## Finding the biaxial strain in the (001) plane at which Ba2ZrTiO6 (P4/mmm) reaches a target density

At which biaxial strain in the (001) plane does the density of Ba2ZrTiO6 (P4/mmm) reach 5.78 g/cm³, within 0.02 g/cm³? Calculations with SevenNet-0 in SevenNet answer this. Runs can only be done at -2, -1, 0, +1 and +2 %. Nothing in between is available.

Starting at 0 %, the calculation returns 5.94 g/cm³.

So far the result is too high. It is known that stretching a crystal usually lowers its density. This points to +2 % as the next setting, and it gives 5.78 g/cm³.

That is close enough to the target of 5.78 g/cm³, so the search stops here after two runs.